This run series determines the pressure at which the mean nearest-neighbour distance of Zr3HfS8 (P-42m) reaches 2.5318 Å, within 0.0020 Å. Each run is a PBE calculation in GPAW 26.7.0. The available settings are limited to 0, 1.5, 3 and 6 GPa.

The search starts at 0 GPa. The result is 2.5441 Å.

The value so far is too high. Since pressure usually brings the atoms closer together, the next setting is taken from the side this points to. That setting is 3 GPa. It gives 2.5279 Å.

The results at 0 GPa and 3 GPa bracket the target. The next run therefore uses 1.5 GPa, which lies between them. It gives 2.5362 Å.

No available setting meets the tolerance. The neighbouring settings 1.5 GPa and 3 GPa give results on either side of 2.5318 Å. Of the two, 3 GPa comes closest, with 2.5279 Å. Linear interpolation places the target near 2.3 GPa.